# Biaxial strain in the (100) plane required for a specified in-plane stress in Al4W (I4/m)

For Al4W (I4/m), the biaxial strain in the (100) plane is varied until the in-plane stress equals -0.845 GPa within 0.200 GPa. Each run is a SevenNet-0 calculation in SevenNet 0.13.0. Runs are available only at the following settings: -2.4, -1.2, +1.2 and +2.4 %.

The first run, at +1.2 %, gives 0.807 GPa. Value so far: too high. Known behaviour: more stretching needs more tensile stress. Next setting: -2.4 %, result -2.070 GPa.

Drawing a straight line through the last two points puts the target near -0.9 %. The run at -1.2 %, the closest available setting, gives -0.981 GPa. This is within tolerance of the target, and the search ends.

The table below lists every run described above, in order of execution.

| strain (%) | in-plane stress (GPa) |
|---|---|
| 1.2 | 0.807 |
| -2.4 | -2.070 |
| -1.2 | -0.981 |